At which pressure does the lattice parameter a of GaP (zinc blende) come to 5.483 Å? The answer is found by calculations with PET-OMat-S in UPET 0.3.1. A deviation of up to 0.002 Å is accepted. Only the settings 0, 0.5, 1 and 2 GPa are available for runs.

The starting setting is 0 GPa. The calculated value there is 5.506 Å. The current value is too high. It is known that pressure usually shortens the lattice parameters. The search therefore moves to 0.5 GPa, which gives 5.494 Å. Fitting a straight line to the last two runs gives an estimate of 0.96 GPa. The run is made at 1 GPa, the nearest available setting. The result is 5.483 Å. The result matches the target of 5.483 Å within the tolerance. No further runs are needed.